Among 10 crystals that contain magnesium, the aim is to find a crystal with an effective electron mass of 0.41 mₑ, within 0.01 mₑ. Each candidate is calculated in turn, using r2SCAN+D3(BJ) in the unnamed plane-wave code. Each candidate's minimum direct gap has been calculated before, and the table below summarizes these results.

```
candidate   structure  minimum direct gap (eV)
MgHgTe2         I-42d                      1.3
MgBi2O6          C2/m                      0.5
Mg2SiSnO6          R3                      4.5
MgGeN2           P3m1                      0.7
Mg3Zn2O5         R-3m                      3.8
MgCl2       CdI2 type                      6.4
La2MgSiO6         R-3                      4.6
Mg2ZnCdSe4         Pm                      2.2
MgHg4S5         I-4m2                      0.4
MgCu2SiS4       I-42m                      2.2
```

Among crystals that contain magnesium, earlier results show that those with a larger minimum direct gap mostly have a larger effective electron mass. This guides the choice of the next candidate.

Beginning with Mg3Zn2O5, the workflow obtains an effective electron mass of 0.33 mₑ. Since the result lies below the target, a crystal with a larger minimum direct gap is taken next: La2MgSiO6, at 4.6 eV, which gives 0.83 mₑ. A straight line through the last two results puts the target at a minimum direct gap of about 3.9 eV. Of the remaining candidates, Mg2SiSnO6 comes closest with 4.5 eV, and it gives 0.41 mₑ. At 0.41 mₑ, the value for Mg2SiSnO6 satisfies the target of 0.41 mₑ, so the search stops here after three runs.